# Searching crystals that contain tungsten for a chosen formation energy

Among 10 crystals that contain tungsten, one with a formation energy of -1.06 eV/atom, within 0.02 eV/atom, is wanted. The calculations are done with r2SCAN+D3(BJ) in VASP 6.6.1, candidate by candidate.

From earlier calculations, the candidates have the following values of mean nearest-neighbour distance.

| candidate | structure | mean nearest-neighbour distance (Å) |
|---|---|---|
| Nb2W2Te3Se5 | Pm | 2.6095 |
| W2Mo2Se7S | P3m1 | 2.5079 |
| TaNbW2Se7S | Pm | 2.5251 |
| Nb3WTeSe4S3 | Cm | 2.5065 |
| NbW3SeS7 | P3m1 | 2.4312 |
| W4Se5O3 | Cm | 2.2405 |
| TiWSe2S2 | P3m1 | 2.4571 |
| WSnSeS3 | P3m1 | 2.5185 |
| W2Mo2Se3S5 | Cm | 2.4295 |
| WMoSe4 | Amm2 | 2.5269 |

Earlier results for crystals that contain tungsten show that those with a larger mean nearest-neighbour distance mostly have a higher formation energy. We use this to guide the choice of the next candidate.

First, we calculate Nb2W2Te3Se5. The result is -0.59 eV/atom. Since the result is above the target, we look for a smaller mean nearest-neighbour distance. W2Mo2Se3S5, at 2.4295 Å, gives -0.89 eV/atom. Too high. The next choice is W4Se5O3, with a smaller mean nearest-neighbour distance of 2.2405 Å, and it yields -1.05 eV/atom. This result meets the tolerance, so this crystal is the one we wanted.